At which strain along [11-20] under uniaxial stress does the band gap of GaSe (P-6m2) come to 0.47 eV, within 0.02 eV? This is answered by LDA calculations carried out in GPAW. All structures had been relaxed with PBE+D3(BJ) before the values were calculated. Only -1.2, 0, +1.2 and +2.4 % are supported as settings for new runs.

Starting at 0 %, the result is 0.58 eV. Since the result is too high and one run does not show the direction, +2.4 % is tried next. The result is 0.36 eV. Linear estimation from the last two runs gives about +1.2 %. The run is made at +1.2 %, the closest available, with the result 0.47 eV. The target of 0.47 eV is thus met within the tolerance, and the search is concluded after three runs.